The aim is to find, among 13 films that contain sulfur, a crystal with an ionisation energy of 5.07 eV, to within 0.07 eV. Each candidate is calculated in turn with HSE06@PBE in GPAW. The geometries come from an earlier relaxation with PBE.

Earlier calculations supply the following band gaps for the candidates.

| candidate | crystal structure | film | band gap (eV) |
|---|---|---|---|
| TlBiS2(11-20) | R-3m | 8.3 Å | 2.192 |
| ZnCdHgS3(010) | Cm | 4.1 Å | 2.859 |
| Zn2CdS3(100) | I-4m2 | 5.9 Å | 2.989 |
| Pb3SeS2(110) | I4/mmm | 12.2 Å | 1.619 |
| Cd3TeSeS(100) | Imm2 | 4.4 Å | 2.327 |
| NaBiSeS(11-20) | R3m | 8.3 Å | 2.360 |
| Pb3TeSeS(11-20) | P3m1 | 8.9 Å | 1.726 |
| Zn2SeS(10-10) | P6_3mc | 3.4 Å | 3.344 |
| GaInS3(010) | Cm | 7.6 Å | 2.620 |
| Cd3Hg3Te2S4(11-20) | – | 7 Å, S at the surface | 1.113 |
| NaS2(110) | I-42d | 10.3 Å | 2.919 |
| BaAg2S2(11-20) | P-3m1 | 8.8 Å | 2.075 |
| Cd3Te2S(100) | I-4m2 | 9.1 Å | 1.823 |

Among films that contain sulfur, a larger band gap has mostly gone with a higher ionisation energy in earlier results. This guides which candidate I try next.

The search begins with ZnCdHgS3(010), with an ionisation energy of 6.61 eV.

That is too high, so I turn to a crystal with a smaller band gap: Pb3TeSeS(11-20), at 1.726 eV. It gives 5.16 eV.

The linear estimate from the last two runs is a band gap near 1.656 eV. The closest remaining candidate is Pb3SeS2(110), at 1.619 eV. It gives 4.81 eV.

Outcome: no match. By my results and the rule guiding the search, the wanted band gap lies between 1.619 eV and 1.726 eV. None of the candidates I have not yet tried falls inside those bounds. The closest was Pb3TeSeS(11-20), at 5.16 eV.